Calculations with MACE-MPA-0+D3(BJ) in MACE 0.3.16 were used to determine the strain along [010] under uniaxial stress for which PtSnSe2S2 (Pm) reaches a uniaxial stress of 2.34 GPa, within 0.20 GPa. Calculations are available only at -2.4, -1.2, +1.2 and +2.4 %, so the answer is limited to these settings.

The first run, at -2.4 %, gives -2.56 GPa. The value so far is too low, and since more stretching needs more tensile stress, the next run moved to -1.2 %, which gave -1.27 GPa. A linear estimate from the last two runs points to about +2.2 %. We used +2.4 %, as near to this as possible, and found 2.41 GPa. This is within the tolerance, which ends the search after three runs.

For reference, the runs just described are summarised below in the order in which they were performed.

```
strain (%),uniaxial stress (GPa)
-2.4,-2.56
-1.2,-1.27
2.4,2.41
```